### Searching crystals of space group P3m1 that contain tellurium for a given elastic constant C44

Among 9 crystals of space group P3m1 that contain tellurium we look for a crystal whose elastic constant C44 is 8.8 GPa to within 0.4 GPa. Each candidate is calculated separately with PET-OMAD-S, using UPET.

For each candidate, the table lists the mean nearest-neighbour distance obtained in earlier calculations.

```
candidate	mean nearest-neighbour distance (Å)
ZnCd2Te3	2.72
Zn5CdTe6	2.65
Zn2TeS	2.42
MgHgTe2	2.80
BeCd2TeSe2	2.46
HgCdTe2	2.82
CaMgTe2	2.85
Cd8TeSe3S4	2.56
HgZnTe2	2.68
```

For crystals of space group P3m1 that contain tellurium, earlier results suggest that a larger mean nearest-neighbour distance usually comes with a lower elastic constant C44, so the choice follows that trend.

1. The search begins with Zn2TeS, and the result is 19.8 GPa.
2. This is too high, so a crystal with a larger mean nearest-neighbour distance is taken next: ZnCd2Te3, with 2.72 Å. It gives 15.1 GPa.
3. The value is too high. Moving to a larger mean nearest-neighbour distance, we calculate CaMgTe2, whose mean nearest-neighbour distance is 2.85 Å, and obtain 3.4 GPa.
4. Joining the last two results by a straight line gives a mean nearest-neighbour distance of about 2.79 Å for the target. Among those left, MgHgTe2 is closest, at 2.80 Å, and it gives 8.9 GPa.

This crystal is the one sought, and the search ends.